Let me now determine at which biaxial strain in the (001) plane the volume per atom of Cr3B4 (Immm) equals 8.02 Å³ to within 0.02 Å³. I calculate it with PET-MAD-S 1.6, running UPET 0.3.1. For this question I work with the settings -1, 0, +1 and +2 % only, because those are the ones at which a run can be done.

I begin at 0 %, which gives 7.78 Å³. The value so far is too low. Since stretching a crystal usually gives it more volume, I move to +2 %, which gives 8.03 Å³. The result lies within the tolerance of the target, so I am done after two runs.